For La2ScAlO6 (P4/mmm), the pressure is sought at which the mean nearest-neighbour distance amounts to 2.0601 Å, with a tolerance of 0.0010 Å. Calculations with PBEsol in VASP serve to find it. The settings open to calculation are restricted to 0, 2.5, 5 and 7.5 GPa.

A first calculation is made at 0 GPa, giving 2.0681 Å.

Because the current result is too high and pressure usually brings the atoms closer together, the search proceeds to 2.5 GPa. The value found there is 2.0597 Å.

At 2.5 GPa, a value of 2.0597 Å is obtained, which meets the target. In all, two runs were required.